### Si2GeO6 (C2): adjusting the strain along [100] under uniaxial stress to obtain a set minimum direct gap

The aim of this part was to find the strain along [100] under uniaxial stress at which the minimum direct gap of Si2GeO6 (C2) reached 4.722 eV, within 0.006 eV. To answer this, calculations were run with PBE in GPAW. We were able to run the calculations at -2.4, -1.2, 0, +1.2 and +2.4 % and at no other settings.

The first run, at 0 %, gave 4.789 eV.

The value was above the target. Since one run could not show the direction, a second run was made at +2.4 %, which gave 4.724 eV. Since this lay within the tolerance, no further runs were needed, and two runs had been made in total.